For InCuW2O8 (C2/c), we seek the biaxial strain in the (001) plane giving a volume per atom of 11.546 Å³, with a tolerance of 0.010 Å³, from AM05 calculations carried out in SIESTA 5.4.2. Calculations are available only at -1, -0.5, 0, +0.5 and +1 %.

The first run, at 0 %, gives 11.611 Å³. It is known that stretching a crystal usually gives it more volume. As the result was too high, the search moved to −1 % and obtained 11.478 Å³. A straight line through the last two runs reaches the target at about −0.49 %. The nearest available setting, −0.5 %, gives 11.547 Å³. With this, the search for 11.546 Å³ is complete after three runs.